# Dependence of the lattice parameter c of Si3Ge4Sn3 (Cm) on the share of Si replaced by C

The aim is to find the share of Si replaced by C at which the lattice parameter c of Si3Ge4Sn3 (Cm) reaches 9.7108 Å, within 0.0500 Å. Calculations with MACE-MPA-0 in MACE are used to answer this. Calculations are available only at the settings 0, 33.3, 66.7 and 100 %.

The first run, at 0 %, gives 10.2555 Å.

First run: extreme setting, value too high. Only the settings on one side remain, so 66.7 % comes next. Result: 9.7130 Å. This meets the target of 9.7108 Å within the tolerance, and the search concludes after two runs.